Here's a search through 10 crystals that contain tungsten for a volume per atom of 17.860 Å³ (tolerance 0.100 Å³). Each volume per atom is an HSE06+D3 calculation in VASP, done one candidate at a time. Here are the candidates with their known mean atomic mass:

| candidate | structure | mean atomic mass (u) |
|---|---|---|
| WS2 | P6_3/mmc | 83 |
| ZrWMoO8 | P3m1 | 45 |
| WSe2 | P6_3/mmc | 114 |
| HfW2O8 | P-3m1 | 61 |
| WMoS4 | Cm | 68 |
| WMoSe4 | Pm | 99 |
| WS2 | R3m | 83 |
| WSeS | P-3m1 | 98 |
| WMoSe4 | Amm2 | 99 |
| ZrW2O8 | P-3m1 | 53 |

Looking at earlier results for crystals that contain tungsten, those with a higher mean atomic mass tend to have a larger volume per atom. I used that to pick candidates.

I started with ZrWMoO8, which gives 16.655 Å³. Too low means going to a higher mean atomic mass. For HfW2O8 (mean atomic mass 61 u) the result is 16.670 Å³. The value falls short, so the search moves to a higher mean atomic mass. WS2 (P6_3/mmc), with 83 u, comes out at 17.946 Å³. This crystal fits 17.860 Å³, which means the search is over after three runs.